Sought: the strain along [001] under uniaxial stress that gives GaInSbN (Pmc2_1) a mean nearest-neighbour distance of 2.2082 Å ± 0.0009 Å. Method: r2SCAN. Program: VASP 6.6.1. Calculations are available only at -2, -1, 0, +1 and +2 %.

An initial calculation at -2 % gives 2.2011 Å. The result is too low. The next setting, 0 %, was taken on the side indicated by the fact that stretching a crystal usually moves its atoms apart. It gave 2.2088 Å.

This satisfies the tolerance for the target value 2.2082 Å, and the search ends after two runs. An interpolated estimate of the setting for exactly 2.2082 Å is -0.16 %.